### ZrS2 (CdI2 type): minimum direct gap against number of layers

We look for the number of layers that brings the minimum direct gap of ZrS2 (CdI2 type) to 1.68 eV. A deviation of 0.01 eV is allowed. The method is PBE+D3(BJ), in GPAW 26.7.0. Runs are possible only at 1, 2, 3 and 5 layers.

We begin at 2 layers and get 1.64 eV.
The result is too low. To find which way to go, the next run is at 3 layers. It gives 1.62 eV.
The value moved away from the target. We turn around and run at 1 layer. It gives 1.68 eV.
This is within the tolerance. The search ends.